For MgO (rock salt) I look for the biaxial strain in the (001) plane that brings the volume per atom to 9.71 Å³ within 0.03 Å³. The runs are PET-OMAD-S calculations done in UPET. Calculations can be done at -2.4, -1.2, 0, +1.2 and +2.4 % and at no other settings.

A first calculation at 0 % yields 9.38 Å³. With the value too low at this point, I use the fact that stretching a crystal usually gives it more volume. Accordingly I run +2.4 % next, which gives 9.70 Å³. With this value inside the tolerance, the search is complete after two runs.